**Finding a crystal with a chosen density among crystals that contain palladium**

The task is to find, among 11 crystals that contain palladium, one with a density of 8.35 g/cm³ (within 0.30 g/cm³). Candidates are calculated one by one using PET-OMAD-S in UPET 0.3.1.

The mean atomic mass of every candidate is already known and listed below.

```
candidate,structure,mean atomic mass (u)
Rb2PdC2,P-3m1,60.28
PdIr2,I4/mmm,163.62
Li2AlPd,F-43m,36.82
Y4InPd4Bi,P4/m,110.51
Cd3Pd,Cu3Au type,110.91
Cu7Pd,Pmm2,68.91
ZnAl4Ag2Pd,Amm2,61.93
PdPt3SiGe3,I4mm,117.20
Pd3Si2,P-3m1,75.09
Co2PdRuSi8,P4/mmm,45.84
InAuPd,half-Heusler,139.40
```

Among crystals that contain palladium, a higher mean atomic mass has mostly gone with a higher density in earlier results. That guides the choice here. First up is Co2PdRuSi8, with a density of 5.52 g/cm³. That is too low, so next is a crystal with a higher mean atomic mass. This is Pd3Si2, at 75.09 u, and it gives 8.45 g/cm³. This is the one. No further candidates are needed.